LuYO3 (P3m1): biaxial strain in the (11-20) plane required for a given minimum direct gap

Task: find the biaxial strain in the (11-20) plane that brings the minimum direct gap of LuYO3 (P3m1) to 4.316 eV (tolerance 0.010 eV). Method: PBE, program: VASP 6.6.1. The set of settings for which results can be obtained is limited to -2, -1, 0, +1 and +2 %.

The search begins at 0 %, where the value is 4.262 eV. Too low. To find the direction, a second run follows at -1 %, with the result 4.319 eV. The deviation from the target 4.316 eV is within the tolerance. The search ends here.